Search over strain along [1-100] under uniaxial stress for the transverse strain of BiSb3Te6 (R3m)

For BiSb3Te6 (R3m), the strain along [1-100] under uniaxial stress giving a transverse strain of 0.17 %, within 0.03 %, was sought. The runs used PBE+D3(BJ) in VASP. Runs were available for -1, -0.5, +0.5 and +1 %, and only for these.

The search began at +0.5 %, which gave -0.17 %. The result up to this point was too low, and a crystal that is stretched in one direction usually shrinks across it. The search accordingly moved to -1 %, where the value was 0.33 %. A linear estimate from the last two runs put the target at about -0.52 %. The run was made at -0.5 %, the closest setting available, and gave 0.16 %. This lay close enough to 0.17 %, and the search was ended after three runs.